At which shear strain between [11-20] and [1-100] does the band gap of ZnS (wurtzite) come to 2.190 eV, within 0.007 eV? PBE calculations in SIESTA were used to find out. The available runs covered 0, +1.2, +2.4 and +3.6 %, and nothing in between or beyond.

Run one was done at +1.2 % and gave 2.232 eV. Too high. A further run at +2.4 % was made to establish the direction and returned 2.204 eV. The result moved toward the target without reaching it. The search continued to +3.6 %, which gave 2.171 eV. The search was closed with no setting inside the tolerance. Results for +2.4 % and +3.6 %, which were neighbours in the available set, lay on either side of 2.190 eV. +2.4 % gave the closer value, 2.204 eV. A straight-line fit between them reached the target at approximately +2.9 %.